It is asked which of 14 crystals that contain barium has a minimum direct gap of 3.08 eV, within 0.30 eV. The minimum direct gap is calculated with GLLB-SC in GPAW for one candidate at a time. Relaxation of the crystal structures had been carried out with HSE06 before the present calculations were made. For all candidates the mean atomic mass is known in advance. The values are given in the following table.

| candidate | mean atomic mass (u) |
|---|---|
| BaO (NiAs type) | 76.7 |
| BaSiF6 (R-3m) | 34.9 |
| BaTiO3 (Amm2) | 46.6 |
| BaCu2O2 (I4_1/amd) | 59.3 |
| BaO (rock salt) | 76.7 |
| BaGeF6 (R-3m) | 40.5 |
| Ba5TeSe4 (I4/m) | 113.0 |
| BaSe (CsCl type) | 108.2 |
| BaSnF6 (R-3m) | 46.3 |
| Ba2TaBiO6 (C2/m) | 76.1 |
| Ba3Se2S (Immm) | 100.3 |
| BaSnO3 (cubic perovskite) | 60.8 |
| Ba2TiSnO6 (Fm-3m) | 53.7 |
| Ba2SnO4 (I4/mmm) | 65.3 |

Earlier results for crystals that contain barium show that those with a higher mean atomic mass mostly have a smaller minimum direct gap. This is used to guide the choice of candidates. A value of 4.36 eV results for Ba2TaBiO6, the first candidate. A crystal with a higher mean atomic mass is needed because the last value is too high. The choice falls on BaO (rock salt) (mean atomic mass 76.7 u), which gives 4.57 eV. The calculation for BaO (rock salt) leads away from the target, contrary to the rule of thumb. Other factors besides the mean atomic mass must be involved, and the search is resumed. To lower the result, a crystal with a higher mean atomic mass is required, and Ba3Se2S, with 100.3 u, is selected. It gives 4.28 eV. Since the value exceeds the target, a candidate with a higher mean atomic mass is chosen, namely BaSe (108.2 u). The calculation yields 3.17 eV. With this, the crystal that was sought has been found.